The target is a Fermi velocity of 6.0 ×10⁵ m/s, within 0.1 ×10⁵ m/s, among 8 crystals that contain iridium. Each candidate's Fermi velocity is calculated in turn with TM in VASP. Previous calculations provide the mean nearest-neighbour distance for all candidates, as follows:

```
candidate           mean nearest-neighbour distance (Å)
IrRuWMo (Pmmm)                                    2.743
PtIr (R-3m)                                       2.730
RhIr (R-3m)                                       2.696
TaIr3 (Cu3Au type)                                2.750
Fe2IrSn (F-43m)                                   2.644
PtIrWMo (Pmmm)                                    2.726
NbCo2Ir (Heusler)                                 2.585
RhIrWMo (Pmmm)                                    2.743
```

Earlier results for crystals that contain iridium point to a rule that holds for most of them: a larger mean nearest-neighbour distance goes with a higher Fermi velocity. The candidates were picked on that basis. For PtIrWMo, the first candidate, the result is 4.9 ×10⁵ m/s. Below the target. TaIr3 has a larger mean nearest-neighbour distance, 2.750 Å, and gives 6.2 ×10⁵ m/s. Too high. I moved to a smaller mean nearest-neighbour distance with IrRuWMo (2.743 Å), which gives 6.0 ×10⁵ m/s. So this crystal is the one that was wanted, and no further candidates need to be checked.